Which of 14 crystals of three elements has a mean nearest-neighbour distance of 2.00 Å within 0.03 Å? The mean nearest-neighbour distance is calculated with PBEsol in the unnamed plane-wave code, one candidate at a time. The known mean atomic mass of the candidates is as follows:

```
candidate  structure  mean atomic mass (u)
Al5In3N8          Pm                  37.0
Ga2FeSe4       P-42m                  73.0
Zr3Si3N8         P-6                  33.6
WGeO5             Cm                  48.1
ZrTaSi          Ima2                 100.1
K3NbO8         I-42m                  28.2
CaHgH3           R3c                  48.7
CoNiPt6       P4/mmm                 161.0
Li4ClF3        Pm-3m                  15.0
Fe6Ge2B        P-62m                  54.6
MgGa2Se4         I-4                  68.5
InRu2W       Heusler                 125.2
VAsH            Cmmm                  42.3
NiAsP         Pca2_1                  54.9
```

For crystals of three elements, earlier results indicate that the mean nearest-neighbour distance is mostly larger where the mean atomic mass is higher. This guides the choice. We start with CaHgH3, whose mean nearest-neighbour distance comes out as 1.95 Å. The value falls short of the target, so NiAsP, with a higher mean atomic mass of 54.9 u, comes next and gives 2.27 Å. Since the result is too high, we turn to a lower mean atomic mass and take Fe6Ge2B (54.6 u). It gives 2.25 Å. After three runs, the search (target: 2.00 Å) ended without a match. The results and the guiding rule point to a mean atomic mass between 48.7 u and 54.6 u, yet no remaining candidate lies in that interval. The closest result was 1.95 Å, for CaHgH3.